Task: among 11 films that contain phosphorus, find one with an electron affinity of 3.95 eV, within 0.04 eV. Each candidate is calculated separately with RPBE in SIESTA. Structures were not relaxed with the method used here but earlier, with PBE. The table below lists the band gap of every candidate, taken from earlier calculations.

| candidate | crystal structure | film | band gap (eV) |
|---|---|---|---|
| La2ZnP2Te(11-20) | P-6m2 | 4.6 Å | 1.3 |
| AlGaPN(11-20) | P3m1 | 7.1 Å | 1.2 |
| BP(10-10) | wurtzite | 13.9 Å | 0.6 |
| In5AsP4(100) | Imm2 | 8.5 Å | 1.4 |
| In5As2P2N(11-20) | R3m | 4.2 Å | 1.7 |
| Ga2AsP(11-20) | R3m | 6.0 Å | 0.5 |
| Al5As4P(100) | Imm2 | 8.0 Å | 1.3 |
| AlB2P3(11-20) | P3m1 | 3.4 Å | 1.5 |
| AlGa4P5(100) | I-4m2 | 7.8 Å | 1.4 |
| GaAlP2(11-20) | R3m | 7.8 Å | 1.4 |
| Ga2In3As2P3(100) | Imm2 | 6.2 Å | 0.4 |

Earlier results for films that contain phosphorus show that those with a larger band gap mostly have a smaller electron affinity, and this guides the choice.

1. Starting with In5AsP4(100), the result is 3.60 eV.
2. With the value below the target, AlGaPN(11-20) is chosen for its smaller band gap of 1.2 eV. It yields 3.98 eV.

The search among the candidates therefore ends with this crystal, whose result lies within the tolerance.